**Setting the lattice parameter a of RbN3 (P4/mmm) by adjusting the pressure**

The aim is to find the pressure giving RbN3 (P4/mmm) a lattice parameter a of 3.33 Å, accurate to 0.02 Å. Each run is a PET-MAD-S 1.6+D3(BJ) calculation in UPET. The set of possible runs is fixed: 0, 4, 8 and 12 GPa.

The first run, at 0 GPa, gives 3.69 Å. The current value is too high. It is known that pressure usually shortens the lattice parameters, so 4 GPa is the sensible next step. The run at 4 GPa gives 3.46 Å.

The linear estimate based on the last two results is about 6.3 GPa, so the next run is at 8 GPa, the nearest available setting. It gives 3.33 Å. This meets the target of 3.33 Å within the tolerance, so no further runs are needed.